Finding the thickness of a film with (010) faces that gives a target surface energy for WSiGe (Pmmn)

Calculations with PBE in GPAW were used to find the thickness of a film with (010) faces at which the surface energy of WSiGe (Pmmn) is 1.84 J/m², within 0.01 J/m². The setting can only take the values 4, 8.1, 12.1 and 16.1 Å.

The initial calculation at 16.1 Å gives 1.91 J/m². Result of the first run is too high, and it was taken at the outermost setting. The search therefore continues on the only side left, with 12.1 Å, giving 1.89 J/m². Right direction, too short. Going further, to 8.1 Å, gives 1.84 J/m². The target was 1.84 J/m², and this result is within the tolerance, which ends the search.